We search 15 crystals that contain lithium for one with a density of 1.01 g/cm³ (to within 0.20 g/cm³), calculating candidates one by one with PET-MAD-S 1.6 in UPET.

The mean atomic mass is already known for each candidate and is listed below.

```
candidate     structure  mean atomic mass (u)
Li3Ag2F5           Immm                  33.2
Li2BrCl           P-3m1                  32.3
Li4PH            I4_1/a                  10.0
LiBiCl6             R-3                  53.6
NaLiSn4As4         P2/m                  80.4
Li2Mg       cubic Laves                  12.7
KLiNb2O6             C2                  32.8
LiInSe2            P3m1                  69.9
Li4AgI5            R-3m                  77.0
Li2PdSb           F-43m                  60.5
Li8Te3O           Pm-3m                  37.9
BaLiGaF6          P-31c                  36.4
LiPbN          P4_2/mmc                  76.0
NaLiAg2Cl4         Pmm2                  48.4
Li2AlGaO4          C2/m                  21.8
```

Among crystals that contain lithium, a higher mean atomic mass has mostly gone with a higher density in earlier results. We use this to pick candidates. Our first calculation, for NaLiSn4As4, yields 5.42 g/cm³. The value is above the target. The next candidate should have a lower mean atomic mass. Li2AlGaO4 has 21.8 u, and it gives 4.31 g/cm³. To bring the value down, the search moves to a lower mean atomic mass and takes Li4PH (10.0 u), which gives 1.13 g/cm³. This crystal is the one we were looking for, and the search ends here after three runs.